Calculations with PBEsol, carried out in Quantum ESPRESSO, were used to determine the strain along [11-20] under uniaxial stress at which the band gap of AlN (wurtzite) equals 4.056 eV within 0.010 eV. Calculations are available only at the following settings: -1.5, -0.75, 0, +0.75 and +1.5 %.

The search begins at 0 %, where the result is 4.107 eV. This is above the target. Since one run does not show which direction to take, a second run is made at -0.75 %, giving 4.161 eV.

On a straight line through the last two results, the target lies at approximately +0.71 %. At +0.75 %, the closest available setting, the value is 4.052 eV. This value lies within the tolerance of the target, and the search stops after three runs.